This section finds the thickness of a film with (11-20) faces giving MgZn3Te2S2 (P3m1) a minimum direct gap of 2.09 eV, within 0.05 eV, using PBE calculations in VASP. Runs exist for 4.2, 6.3, 8.3 and 10.4 Å only. Other settings are not covered.

At 10.4 Å, the first calculation yields 1.71 eV. The search started at an end of the setting range. That run gave a value below the target, so the remaining candidates all lie on one side of it. 8.3 Å is next and gives 1.97 eV.

Continuing in the same direction, the run at 6.3 Å gives 2.10 eV. This is within the tolerance, and the search ends.